## Strain along [110] under uniaxial stress required for a target uniaxial stress in Si (I4_1/amd)

The question addressed is at which strain along [110] under uniaxial stress the uniaxial stress of Si (I4_1/amd) comes to 2.5 GPa, within 0.3 GPa. It is answered with PET-OMAD-S calculations in UPET. Calculations can be carried out at -2.4, -1.2, +1.2 and +2.4 % and at no other settings.

The initial calculation is performed at +2.4 % and yields 3.5 GPa.

Because more stretching needs more tensile stress, and the value so far is too high, the search was moved to -1.2 %. A value of -2.1 GPa was found.

From a straight line through the two most recent results, the target is expected near +1.8 %. At +1.2 %, the closest available setting, 1.8 GPa is obtained.

The search ends without a setting being found. The results for +1.2 % and +2.4 %, which are neighbours among the available settings, enclose 2.5 GPa, yet both lie outside the tolerance. +1.2 % comes closest, at 1.8 GPa. By linear interpolation, 2.5 GPa would be reached at about +1.7 %.